Task: among 11 films with (11-20) faces that contain selenium, find one with a band gap of 0.7 eV ± 0.1 eV. Each candidate is calculated separately with PBEsol in the unnamed plane-wave code. The candidates and their mean nearest-neighbour distances, as obtained in earlier calculations:

| candidate | crystal structure | film | mean nearest-neighbour distance (Å) |
|---|---|---|---|
| CdPbSeS(11-20) | R3m | 4.2 Å | 2.568 |
| Zn5Te2Se2S(11-20) | R3m | 4.1 Å | 2.388 |
| Mn2TeSe(11-20) | R3m | 8.5 Å | 2.520 |
| Zn4Se3S(11-20) | R3m | 5.9 Å | 2.347 |
| BeCdHgSe3(11-20) | P3m1 | 8.1 Å | 2.397 |
| CdHg4Te4Se(11-20) | R3m | 4.6 Å | 2.694 |
| Zn4HgTe2Se3(11-20) | R3m | 4.2 Å | 2.447 |
| Be3CdSeS3(11-20) | R3m | 7.2 Å | 2.128 |
| PtTeSe(11-20) | P3m1 | 7.8 Å | 2.509 |
| SnPb2Se3(11-20) | P-3m1 | 8.5 Å | 2.806 |
| ZnInAsSe(11-20) | R3m | 12.5 Å | 2.471 |

In earlier results for films with (11-20) faces that contain selenium, mean nearest-neighbour distances and band gaps mostly move in opposite directions: a larger mean nearest-neighbour distance, a smaller band gap. The selection follows this trend.

CdHg4Te4Se(11-20) comes first and gives 1.4 eV.

Too high, so next comes a crystal with a larger mean nearest-neighbour distance: SnPb2Se3(11-20), at 2.806 Å. It gives 0.7 eV.

That is the crystal sought. Search complete after two runs.